An ionisation energy of 5.758 eV, within 0.070 eV, is sought among 10 films with (110) faces. Candidates are calculated one after another with HSE06@PBE in GPAW 26.7.0. The calculations used structures relaxed beforehand with PBE.

Earlier calculations give the band gap of each candidate. The table below lists them.

| candidate | crystal structure | film | band gap (eV) |
|---|---|---|---|
| GeSe2(110) | I-42d | 10.7 Å | 2.3 |
| KCl(110) | CsCl type | 16.3 Å | 5.5 |
| AlAs(110) | zinc blende | 22.3 Å | 1.6 |
| Pb2TeS(110) | P4/mmm | 9.5 Å | 0.6 |
| SnSe2(110) | I-42d | 13.4 Å | 2.1 |
| Lu2Si2O7(110) | C2/m | 15.9 Å | 5.9 |
| Na4H3F(110) | P4/mmm | 12.0 Å | 4.3 |
| Na2Te(110) | antifluorite | 10.4 Å | 2.8 |
| Mg2ZnCdO4(110) | P4mm | 4.4 Å | 2.8 |
| Si(110) | diamond | 11.6 Å, H-capped | 1.6 |

In films with (110) faces, the band gap and the ionisation energy mostly rise together, as earlier results show. Those with a larger band gap thus tend to have a higher ionisation energy. This guided the search. SnSe2(110) is calculated first. Its ionisation energy comes out as 6.793 eV. This is too high. A crystal with a smaller band gap is next. This is Pb2TeS(110), with a band gap of 0.6 eV. It gives 4.612 eV. The result is below the target. So the next candidate has a larger band gap: AlAs(110), at 1.6 eV. It gives 5.728 eV. This is the crystal that was looked for. No further crystals were checked.